For Na2TeH2O (Pm), I look for the strain along [010] under uniaxial stress at which the minimum direct gap comes to 1.36 eV, within 0.01 eV, using PBEsol in VASP. The available runs cover -3, -2, -1 and 0 %, with nothing in between.

My first run is at 0 %. It gives 1.48 eV. The first run was made at an extreme of the available settings, and the value obtained was too high. Only the settings on one side therefore remain, and −1 % is taken next. It gives 1.44 eV. The linear estimate from the last two runs puts the target at about −3.0 %. At −3 %, the closest setting I can use, the value is 1.36 eV. That result is close enough to 1.36 eV, and the search ends after three runs.